How the biaxial strain in the (10-10) plane sets the density of Li6AsP (P-6m2)

This section asks which biaxial strain in the (10-10) plane gives Li6AsP (P-6m2) a density of 1.928 g/cm³, within 0.007 g/cm³. Each run is an AM05 calculation in SIESTA 5.4.2. Runs are only possible at the following settings: 0, +1.5, +3 and +4.5 %.

Our first run is at 0 % and gives 1.976 g/cm³. So far the value is too high. Since stretching a crystal usually lowers its density, the next run moves to the side that this points to, with +3 %, and gives 1.875 g/cm³.

A linear estimate from the last two results puts the target near +1.4 %. We therefore run at +1.5 %, the closest available setting, and obtain 1.925 g/cm³. Since this lies within the tolerance, no further runs are needed.